Locating the share of Sn replaced by Al at which TiWSn4 (Fdd2) attains a given lattice parameter c

At which share of Sn replaced by Al does the lattice parameter c of TiWSn4 (Fdd2) come to 18.2005 Å, within 0.1000 Å? This was determined from PBEsol calculations performed in SIESTA. Runs are available at 0, 25, 50 and 75 % and at no other settings.

The search started at 0 %, where the value obtained was 19.0166 Å.
An extreme setting was used for the first run, and its value exceeded the target. The remaining candidates therefore all lay to one side of it. Moving to 25 % gave 18.6980 Å.
From a linear estimate through the last two runs, the target should be reached at roughly 64 %. At 75 %, the closest accessible setting, the value was 17.9000 Å.
The last two results, joined by a straight line, point to about 56 %. A calculation at the nearest available setting, 50 %, gave 18.5802 Å.
Although the target of 18.2005 Å is bracketed by the results for 50 % and 75 %, two neighbouring settings, neither lies within the tolerance, so the search stops without a match. The closest result is 17.9000 Å, obtained with 75 %. Interpolating linearly, the target would be reached at roughly 64 %.

All of the runs discussed so far are collected in the following table, in the sequence in which they were performed.

```
share replaced (%)    c (Å)
0                   19.0166
25                  18.6980
75                  17.9000
50                  18.5802
```